Aim: find the pressure at which Sc2Ge2O7 (C2/m) has an onset of strong absorption of 4.917 eV, within 0.020 eV, using BEEF-vdW in VASP. We can run at 0, 3, 6, 9 and 12 GPa only.

At 0 GPa, the first run gives 4.700 eV. The opening run took the outermost setting and fell short of the target. This leaves a single direction open. Moving to 3 GPa gives 4.813 eV. The linear estimate from the last two runs is about 5.8 GPa, so the next run is at 6 GPa, the nearest setting: 4.914 eV. The result is within tolerance, which ends the search after three runs.